At what share of Pb replaced by Sb does the density of states near the Fermi level of MnCo2Pb (Heusler) reach 0.702 states/eV per atom, within 0.020 states/eV per atom? Calculations with r2SCAN in GPAW answer this. The choice of setting is limited to 0, 25, 50, 75 and 100 %.

We start at 50 % and get 0.381 states/eV per atom. That is too low. One run does not show which way to go, so we try 75 %. This gives 0.265 states/eV per atom. The result moved away from the target, so we reverse and try 0 %. This gives 0.695 states/eV per atom. This meets the target, 0.702 states/eV per atom, within the tolerance. The search took three runs.